At which pressure does the lattice parameter a of BaTe (rock salt) come to 6.9009 Å within 0.0070 Å? This was determined from a series of PBEsol calculations performed with GPAW 26.7.0. Runs are available at 0, 0.5, 1 and 2 GPa and at no other settings.

At 1 GPa, the calculated value is 6.8861 Å. The current value is too low. As pressure usually shortens the lattice parameters, the appropriate next setting is 0 GPa, and this yields 6.9535 Å.

As the target falls between the results for 0 GPa and 1 GPa, the next run was placed at 0.5 GPa. The value obtained is 6.9187 Å. The search ends without a setting inside the tolerance. The results for 0.5 GPa and 1 GPa, which are neighbours in the list of available settings, bracket the target of 6.9009 Å. The nearer result is that for 1 GPa, namely 6.8861 Å, and a straight line between the two would meet the target at about 0.77 GPa.